Setting the minimum direct gap of Al5GaN6 (P3m1) through the choice of strain along [0001] under uniaxial stress

For Al5GaN6 (P3m1), the strain along [0001] under uniaxial stress giving a minimum direct gap of 3.41 eV within 0.02 eV is located with LDA calculations in CP2K. The accessible settings are limited to -2.4, -1.2, 0, +1.2 and +2.4 %.

We start at −1.2 %, which gives 3.79 eV. The value is too high. Since a single run gives no direction, a second run follows at 0 %, giving 3.68 eV.

From a straight line through the last two results, the target lies at about +2.9 %. We run at +2.4 %, the nearest setting available, and obtain 3.42 eV. This meets the target within tolerance, which ends the search.

The table below gives every run in chronological order.

| strain (%) | minimum direct gap (eV) |
|---|---|
| −1.2 | 3.79 |
| 0 | 3.68 |
| 2.4 | 3.42 |